Search over 13 crystals of space group Amm2 for a minimum direct gap of 3.901 eV within 0.090 eV. Method: rev-vdW-DF2 in VASP 6.6.1, one candidate per run.

Each candidate's formation energy, taken from earlier calculations, is listed below.

```
candidate  formation energy (eV/atom)
K2ICl                           -1.85
Pb2SeS                          -0.57
Pb2AsI                          -0.20
InBAsN                          -0.07
GaBAsN                          -0.25
AlBAsN                          -0.55
BSbN2                           -0.30
PbSnS2                          -0.61
VSn2SbO6                        -1.71
ScB2N3                          -0.99
AlB7N8                          -1.18
MgGe3O4                         -1.55
B2PN                            -0.29
```

For crystals of space group Amm2, earlier results link a higher formation energy mostly to a smaller minimum direct gap. The next candidate is picked accordingly.

The first run, for AlB7N8, gives 2.980 eV. Too low, hence VSn2SbO6, with formation energy -1.71 eV/atom, which is lower. It gives 1.223 eV. VSn2SbO6 contradicts the rule of thumb, moving away from the target. The formation energy is not all that counts, and the search goes on. The next candidate, K2ICl, has a lower formation energy of -1.85 eV/atom, since the last result was too low. It gives 3.843 eV. This matches 3.901 eV within the tolerance, so this crystal is the one looked for.